### Controlling the c-axis lattice thermal conductivity at 300 K of AlN (wurtzite) through the biaxial strain in the (10-10) plane

Which biaxial strain in the (10-10) plane brings the c-axis lattice thermal conductivity at 300 K of AlN (wurtzite) to 323.05 W/(m K), within 3.00 W/(m K), was established by successive PBEsol calculations with VASP. Only the settings -3.6, -2.4, -1.2 and 0 % can be examined, as the runs are restricted to these values.

Starting at 0 %, the calculation gives 297.68 W/(m K). With the first run placed at one end of the range of settings and its result too low, the remaining candidates all lay on one side, and the following run, at −1.2 %, gave 322.67 W/(m K). This lies within the tolerance, and the search ended there.